You want to know which of 14 crystals of space group P4/mmm that contain copper comes to a bulk modulus of 163 GPa, give or take 8 GPa. I work through them one at a time with PBE in GPAW. The formation energy of each candidate is known from earlier calculations and appears in the table below.

| candidate | formation energy (eV/atom) |
|---|---|
| AlCoCu2 | -0.1835 |
| AlCu | -0.1539 |
| NaCuI2 | -0.6238 |
| MnZn2Cu | -0.0181 |
| CuSnPF | -0.6678 |
| CuIr | 0.2798 |
| CuRe | 0.3876 |
| NbCu | 0.0765 |
| NaCuF2 | -1.7209 |
| CuGePF | -0.5447 |
| NaCuBr2 | -0.8500 |
| TaCu | 0.1285 |
| NaCuCl2 | -1.0080 |
| CuPbPF | -0.5851 |

Earlier results for crystals of space group P4/mmm that contain copper show that those with a higher formation energy mostly have a higher bulk modulus, and I use that to guide the choice.

1. My first calculation is for NaCuF2 and gives 62 GPa.
2. Too low, so I move to a higher formation energy. NaCuBr2 has -0.8500 eV/atom and comes out at 32 GPa.
3. Against the rule of thumb, NaCuBr2 takes me further from the target. Clearly more than the formation energy matters. Since the result lies below the target, I pick CuIr, whose formation energy is higher at 0.2798 eV/atom. It gives 227 GPa.
4. A linear estimate places the target at a formation energy near -0.0910 eV/atom. Among the remaining crystals, AlCu with -0.1539 eV/atom is closest. It gives 109 GPa.
5. A straight line through the last two results puts the target at a formation energy of about 0.0446 eV/atom. Of the crystals left, NbCu comes nearest (0.0765 eV/atom), and it gives 162 GPa.

It falls within the tolerance, so this crystal is the one, found after five runs.